At which share of Si replaced by Pb does the volume per atom of Si3Ge4Sn (Amm2) come to 28.20 Å³, within 0.40 Å³? The question is addressed by calculations with PET-MAD-S 1.6, carried out in UPET 0.3.1. Because the runs were restricted to 0, 33.3, 66.7 and 100 %, intermediate settings are not considered here.

The search begins at 33.3 %, where the result is 25.71 Å³. The value is too low. Since one run alone does not indicate the direction, a second calculation follows at 0 %, yielding 23.12 Å³. A linear estimate based on the last two results gives about 65 %. At 66.7 %, the nearest available setting, the value is 28.42 Å³. Since the target of 28.20 Å³ is met within the tolerance, the search stops here.